# Search over biaxial strain in the (110) plane for the strain normal to the plane of CaF2 (fluorite)

At which biaxial strain in the (110) plane does the strain normal to the plane of CaF2 (fluorite) reach -2.3 %, within 0.2 %? Calculations with r2SCAN in the unnamed code answer this. Values are available at -3, -1.5, +1.5 and +3 %. Other settings have no entries.

The first run, at -1.5 %, gives 1.3 %. The value so far is too high. Since a crystal that is stretched in a plane usually gets thinner across it, the next run uses +1.5 %. It gives -1.2 %.

A linear estimate places the target at about +2.8 %. So the next run is at +3 %, which gives -2.4 %. This is within the tolerance. The search ends here.